We determine the pressure for which the lattice parameter a of CdTe (zinc blende) equals 6.3559 Å within 0.0100 Å, and we do so by running r2SCAN+D4 calculations in VASP 6.6.1. The calculations are possible at 0, 2, 4 and 8 GPa and at no other setting.

We begin with a run at 0 GPa, which gives 6.5302 Å.

So far the result is too high. We know that pressure usually shortens the lattice parameters. This points to 4 GPa, which yields 6.3605 Å.

This lies within the tolerance of the target, so the search ends after two runs.